PET-MAD-S 1.6 calculations in UPET are used to find the pressure at which the volume per atom of Ba3ZnP2S (P4/mmm) equals 32.38 Å³ to within 0.08 Å³. Runs are available at 0, 0.5, 1 and 1.5 GPa and at no other settings.

Starting at 0 GPa, we get a result of 33.38 Å³. The value obtained so far is too high. Since pressure lowers the volume per atom, the next run uses 0.5 GPa, which gives 32.95 Å³. Drawing a straight line through the last two points puts the target near 1.16 GPa. We run the closest available setting, 1 GPa, and obtain 32.55 Å³. The change was in the right direction but too small. Going further, to 1.5 GPa, gives 32.17 Å³. No setting reaches the target of 32.38 Å³. It lies between the results for the neighbouring settings 1 GPa and 1.5 GPa, but neither is within the tolerance. The closest is 1 GPa, with 32.55 Å³. A straight line between the two results would reach the target at about 1.22 GPa.